## Determination of the biaxial strain in the (100) plane that gives Fe5Ni2Pt3 (P4/mmm) a prescribed density

The aim is to establish the biaxial strain in the (100) plane for which the density of Fe5Ni2Pt3 (P4/mmm) lies within 0.02 g/cm³ of 13.72 g/cm³. To this end, runs at several settings were made with EAM in LAMMPS 22 Jul 2025. Calculations can be performed only at the following settings: -4.5, -3, -1.5 and 0 %.

Starting at 0 %, one obtains 13.43 g/cm³. The value obtained so far is too low. Since stretching a crystal usually lowers its density, the next run is made at -1.5 %, which gives 13.58 g/cm³. A straight line through the last two runs reaches the target at about -2.9 %. The nearest available setting is -3 %, which gives 13.72 g/cm³. The result is thus close enough to the target, and the search is complete after three runs.